# InAs (wurtzite): thickness of a film with (10-10) faces required for a given ionisation energy

Question: at which thickness of a film with (10-10) faces does the ionisation energy of InAs (wurtzite) reach 4.882 eV, within 0.010 eV? Answered by calculations with PBE in VASP 6.6.1. Restriction: the setting is limited to 3.8, 7.5, 11.3 and 15.1 Å.

First result, at 3.8 Å, is 5.059 eV. Since the first run already sat at an end of the range and came out too high, every remaining candidate lies on one side of it. Next: 11.3 Å. Result: 4.875 eV. This is close enough to the target, and the search ends here after two runs.